# Search over pressure for a target density of NbRu3 (Cu3Au type)

We search for the pressure that brings the density of NbRu3 (Cu3Au type) to 11.932 g/cm³ ± 0.020 g/cm³, using PBEsol in GPAW. No settings other than 0, 2.5, 5, 7.5 and 10 GPa can be run.

The first run, at 0 GPa, gives 11.545 g/cm³. The current value is too low. It is known that pressure raises the density. Accordingly, 5 GPa comes next and yields 11.736 g/cm³.

A straight line through the last two runs reaches the target at about 10.1 GPa. The nearest available setting is 10 GPa, which gives 11.918 g/cm³. With the result this close to 11.932 g/cm³, within the tolerance, no further runs are needed. The search took three runs.